## Solution: tuning the bulk modulus of PtS (P4_2/mmc) through the share of Pt replaced by Pd

The task is to find the share of Pt replaced by Pd that brings the bulk modulus of PtS (P4_2/mmc) to 121.17 GPa within 1.00 GPa. I use MACE-MPA-0 in MACE for each run. For the calculations, I am limited to 0, 25, 50, 75 and 100 %.

The first run, at 100 %, gives 99.62 GPa.

I began with the setting at the end of the range. The value there is too low, so the remaining candidates all lie on one side, and I continue with 75 %, which gives 102.92 GPa.

That moved toward the target but fell short. I continue to 25 % and get 112.49 GPa.

Still not far enough. I move on to 0 % and obtain 120.49 GPa.

This is within the tolerance, so the search ends here after four runs.